**Finding the thickness of a film with (100) faces that sets the ionisation energy of LiGeBO4 (I-4)**

For LiGeBO4 (I-4), the thickness of a film with (100) faces is adjusted until the ionisation energy comes to 7.13 eV, within 0.01 eV. The ionisation energy is calculated with PBE in VASP 6.6.1. Runs are available only at 4.6, 6.8, 9.1 and 11.4 Å.

At 11.4 Å, the first run gives 7.20 eV. The starting setting was the most extreme one available. Its value exceeded the target. Settings on the far side do not exist, so the search moved the other way. With 6.8 Å, the value is 7.14 eV. This value lies close enough to the target of 7.13 eV. The search is complete.